We calculate the maximum instantaneous d-shell moment of FeNi3 (Cu3Au type) with PBEsol+DMFT in w2dynamics 1.1.5 on the bands of Quantum ESPRESSO 7.5 at several values of the share of Ni replaced by Pt until it equals 3.06 μB within 0.01 μB. All structures had been relaxed with r2SCAN first. DMFT describes the paramagnet at 600 K. Only the settings 0, 33.3, 66.7, 83.3 and 100 % are available for runs.

Start at 33.3 %, which gives 2.88 μB. Too low, so a probe at 83.3 % follows and gives 3.01 μB.

The trend is right but too small, so 100 % follows and gives 3.06 μB. This matches 3.06 μB within the tolerance. The search ends after three runs.